This section determines the biaxial strain in the (001) plane at which ZnAl2P2I2 (C2) attains a minimum direct gap of 1.654 eV, with a tolerance of 0.010 eV. All runs use PBE in GPAW. Runs are possible at -2, -1, 0, +1 and +2 % and at no other setting.

The first run, at 0 %, gives 1.585 eV. With the value below the target, a probe at −2 % follows. It returns 1.735 eV. The last two runs define a straight line. It meets the target at roughly −0.9 %, so the next run is at −1 %. The value is 1.660 eV. At −1 %, the value of 1.660 eV lies within the tolerance. The search ends after three runs.